For Ge (P6_3/mmc), what biaxial strain in the (10-10) plane gives a mean nearest-neighbour distance of 2.4750 Å within 0.0020 Å? Calculations with optB86b-vdW, done in VASP, will tell us. Runs were not possible at arbitrary settings. We could use -2.4, -1.6, -0.8 and 0 % and no others.

Our first calculation is at 0 %. The result is 2.4911 Å. The result so far is too high. Since stretching a crystal usually moves its atoms apart, the next setting should lie on the side that corrects this, so we ran -0.8 %, which gave 2.4800 Å.

Since the last step helped but did not reach the target, we take -1.6 %, further along, and get 2.4706 Å. Here the search stops without success. Settings -1.6 % and -0.8 % sit next to each other, and their results fall on either side of 2.4750 Å, but neither is close enough. The nearer one is -1.6 %, which gave 2.4706 Å. Drawing a straight line between the two results puts the target at roughly -1.23 %.